Finding the share of Li replaced by Na that gives LiF (rock salt) the wanted Debye temperature

The aim here is to find the share of Li replaced by Na at which LiF (rock salt) has a Debye temperature of 520.12 K, within 10.00 K. The calculations use PBEsol in VASP. Keep in mind that results exist only at 0, 25, 75 and 100 %.

The first run, at 25 %, gives 642.85 K.
That is too high, and one run doesn't show which way to go, so a second run follows at 75 %. It gives 522.71 K.
That counts as a match for the target, and the search ends here after two runs.